Target: a minimum direct gap of 4.500 eV for KNbO3 (P4mm), within 0.009 eV. The setting to vary is the biaxial strain in the (001) plane. All runs use HSE06@PBE in GPAW 26.7.0. Relaxation of the structures was done first, with PBE. Settings are fixed in advance. They are -2.4, -1.6, -0.8 and 0 %, and runs are possible at these only.

The opening run uses 0 %. It yields 4.349 eV. No setting lies past the one used first. That first value was too low. The search can therefore move in one direction only. It moves to -0.8 %, which gives 4.438 eV. The last two runs define a straight line. It meets the target near -1.36 %. The run is made at -1.6 %, the nearest setting, and gives 4.499 eV. This is within the tolerance. The search ends.